The question is at what share of Se replaced by S the band gap of K2Se (antifluorite) reaches 2.993 eV, to within 0.020 eV. It is answered by calculations with HSE06@PBE in GPAW. The geometries used here come from an earlier relaxation with PBE. Runs can only be done at 0, 25, 50, 75 and 100 %. Nothing in between is available.

The first run, at 100 %, gives 3.224 eV.

As the opening run used the end-most setting and the result was too high, the search can only go one way from here. 50 % gave 2.988 eV.

That is within the tolerance of the target, so the search stops here after two runs.